The task is to find, among 13 films with (001) faces, one with an electron affinity within 0.10 eV of 1.20 eV. Each candidate requires a separate PBE0@PBE calculation in GPAW. Crystal structures were relaxed beforehand with PBE. Values of band gap for the candidates, from earlier calculations:

| candidate | crystal structure | film | band gap (eV) |
|---|---|---|---|
| NbInO4(001) | P2/c | 5.2 Å | 5.2 |
| AlPO4(001) | P2_1 | 9.0 Å | 6.4 |
| Li2CO3(001) | C2/c | 8.7 Å | 7.4 |
| BiS2(001) | C2/m | 22.0 Å | 2.5 |
| KNaTe(001) | Pnma | 14.1 Å | 3.2 |
| Na3PSe4(001) | P-42_1c | 11.2 Å | 3.2 |
| SrMgS2(001) | – | 12 Å, Mg at the surface | 3.3 |
| MgF2(001) | rutile | 9.3 Å | 9.0 |
| Si(001) | Cmcm | 6.4 Å, H-capped | 2.0 |
| KClO4(001) | Pnma | 11.2 Å | 8.2 |
| HfGeO4(001) | I4_1/a | 10.6 Å | 6.1 |
| SnF2(001) | P4_12_12 | 10.7 Å | 5.1 |
| KIO4(001) | I4_1/a | 13.0 Å | 5.3 |

The choice is guided by earlier results for films with (001) faces, in which a larger band gap was mostly accompanied by a smaller electron affinity. Calculation begins with AlPO4(001), which gives 3.11 eV. Since the value lies above the target, MgF2(001) is chosen for its larger band gap of 9.0 eV. It yields 1.27 eV. This crystal is the one sought, and the search ends after two runs.